Search over pressure for a wanted lattice parameter a of InAsO4 (Cmmm)

What pressure brings the lattice parameter a of InAsO4 (Cmmm) to 6.4050 Å, within 0.0050 Å? This was settled by calculations with PBE, using the unnamed plane-wave code. Runs can only be carried out at the following settings: 0, 2.5, 5 and 10 GPa.

The search was started at 0 GPa, where 6.4998 Å was obtained. The run so far gave a value that is too high, and pressure usually shortens the lattice parameters. This points towards 2.5 GPa, which was run next and gave 6.4740 Å. A straight line through the last two results gives about 9.2 GPa for the target. The nearest available setting is 10 GPa, which gave 6.4039 Å. With this result the target of 6.4050 Å is reached within the tolerance, and the search was ended after three runs.